Si (Cmcm): the share of Si replaced by Be that gives a lattice parameter b of 10.7403 Å within 0.0010 Å is sought. Each run uses r2SCAN in the unnamed plane-wave code. The available settings are 0, 1.67, 2.78 and 4.17 %, and no others can be run.

Run 1: 0 %, result 10.7170 Å. Run one sat at the edge of the available settings and came out too low. With one side left to search, 2.78 % is next. Result: 10.7303 Å.

The last two runs put the target at about 4.9 % on a straight line. The closest setting, 4.17 %, gives 10.7406 Å. The target is met within tolerance after three runs. No further runs.